A crystal is sought among 13 crystals of space group I4/mmm that contain indium whose formation energy lies within 0.09 eV/atom of -0.37 eV/atom. The candidates are calculated in turn with r2SCAN, run in the unnamed code. Earlier calculations have already determined the volume per atom of each candidate. These values are listed here.

```
candidate   volume per atom (Å³)
Y2Al5In                    20.01
In4Ag3                     21.97
ZnIn2F4                    16.77
In4Cu                      22.45
In3Sn                      26.60
InAuSn                     23.28
In8CoCuPd2                 20.91
InNi3                      12.60
Ca2In2O5                   15.06
In2CdAg5                   18.84
In2Pb3O5F2                 15.75
InNi2Cu                    12.90
Mg3In2O5F2                 13.09
```

The choice is guided by a trend seen in earlier results for crystals of space group I4/mmm that contain indium: where the volume per atom is larger, the formation energy is mostly higher.

The first candidate is ZnIn2F4. Its formation energy comes out as -2.07 eV/atom. A candidate with a larger volume per atom should bring the value up. The next one is InAuSn, whose volume per atom is 23.28 Å³, and it gives -0.03 eV/atom. A linear estimate places the target near a volume per atom of 22.20 Å³. The next candidate is In4Ag3 (21.97 Å³), the closest of those remaining, with a result of 0.01 eV/atom. The result for In4Ag3 departs from the expected trend and takes the value away from the target, so the volume per atom cannot be all that matters. The search continues. A candidate with a smaller volume per atom should bring the value down. The next one is Y2Al5In, whose volume per atom is 20.01 Å³, and it gives -0.43 eV/atom. The search ends here after four runs: this crystal meets the target.